Our goal was a minimum direct gap of 0.793 eV, within 0.007 eV, for BaSrPdO3 (Imm2). The question was which pressure gave this, and we found out by calculation with PBEsol in Quantum ESPRESSO 7.5. We could only run calculations at 0, 3, 6 and 12 GPa, so we limited the search to these settings.

We started at 0 GPa and got 0.646 eV. We had started at one end of the range, and the result there was already too low. Because no setting lay further out on that side, the search could only continue in the other direction. The next run used 6 GPa and returned 0.732 eV. The last two runs defined a straight line, which met the target at about 10.3 GPa. We chose 12 GPa as the nearest setting, and it gave 0.792 eV. The value lay within the tolerance, and the search was complete after three runs.